Target: a maximum zone-centre phonon frequency without LO shift of 418 cm⁻¹, within 20 cm⁻¹. Candidates: 11 crystals of space group I4_1md. Method: SevenNet-0 in SevenNet 0.13.0, one crystal per run. Each candidate's mean atomic mass is known beforehand and appears in the table below.

| candidate | mean atomic mass (u) |
|---|---|
| FeMoB2 | 43 |
| HfVO4 | 49 |
| NbP | 62 |
| TaAlS4 | 56 |
| VCrO4 | 28 |
| NbN | 53 |
| RuWO4 | 58 |
| LaInPb | 154 |
| TaAlSe4 | 87 |
| TiMoB2 | 41 |
| LaAuSi | 121 |

Earlier results for crystals of space group I4_1md show that those with a higher mean atomic mass mostly have a lower maximum zone-centre phonon frequency without LO shift. We use this to guide the choice of the next candidate. We start with NbN. It gives 546 cm⁻¹. Too high. We move to a crystal with a higher mean atomic mass, namely TaAlSe4 (87 u), which gives 300 cm⁻¹. A straight line through the last two results suggests a mean atomic mass near 71 u. NbP, at 62 u, is the nearest remaining candidate and yields 308 cm⁻¹. Too low. We move to a crystal with a lower mean atomic mass, namely TaAlS4 (56 u), which gives 408 cm⁻¹. Done after four runs: TaAlS4 comes out at 408 cm⁻¹, within tolerance.